Which of 10 crystals that contain vanadium has a formation energy of −1.899 eV/atom, within 0.070 eV/atom? The formation energy is calculated with PBEsol in Quantum ESPRESSO 7.5, one candidate at a time. Values of mean nearest-neighbour distance for the candidates are known from earlier calculations and are given in the following table.

| candidate | mean nearest-neighbour distance (Å) |
|---|---|
| NbV5Ni2 (P-4m2) | 2.392 |
| Ti2NbVSe8 (Pmmm) | 2.467 |
| Ti2NbVSi8 (Amm2) | 2.475 |
| Hf2VCN2 (P3m1) | 2.167 |
| Ta2NbV3N6 (P31m) | 1.893 |
| VW2N3 (R32) | 2.124 |
| NbV8MoSi6 (I-42m) | 2.434 |
| ScVCd2O6 (P4/mmm) | 2.030 |
| MgVO2 (C2/m) | 2.062 |
| VGaGe2 (R3m) | 2.692 |

Previous results show that, for crystals that contain vanadium, the mean nearest-neighbour distances and formation energies mostly rise together: a larger mean nearest-neighbour distance goes with a higher formation energy. The choice was made accordingly. The search begins with NbV8MoSi6, which gives −0.579 eV/atom. Too high. Next is ScVCd2O6, whose mean nearest-neighbour distance is smaller (2.030 Å). Result: −1.872 eV/atom. This matches the target within the tolerance, and the search ends with this crystal.